Among 8 crystals of space group P3m1, we look for one whose maximum zone-centre phonon frequency without LO shift is 776.9 cm⁻¹, to within 20.0 cm⁻¹. Each candidate is calculated separately with GFN1-xTB, using tblite. The table below summarizes the bulk modulus of each candidate, taken from earlier calculations.

```
candidate	bulk modulus (GPa)
Al4As3P	67.97
Si3Ge3SnC	84.62
ZrW3Se5S3	55.38
Al2Ga6As7P	55.44
Si3Ge3Sn2	65.56
ZrSi3Ge3C	87.76
Al2Ga4As5P	60.98
TiSi4C5	192.25
```

For crystals of space group P3m1, earlier results suggest a simple trend: the bulk modulus and the maximum zone-centre phonon frequency without LO shift tend to rise together, so a higher bulk modulus mostly means a higher maximum zone-centre phonon frequency without LO shift. We let this trend guide the search.

The calculation for ZrW3Se5S3 comes first and gives 399.9 cm⁻¹. That lies below the target, so we look for a higher bulk modulus. The choice is ZrSi3Ge3C, whose bulk modulus is 87.76 GPa, and the result is 847.2 cm⁻¹. From a linear estimate based on the last two runs, the target should lie at a bulk modulus near 82.67 GPa. The closest candidate left is Si3Ge3SnC, with 84.62 GPa. Its result is 767.6 cm⁻¹. That matches the target of 776.9 cm⁻¹, so this is the crystal we wanted, and the search is complete after three runs.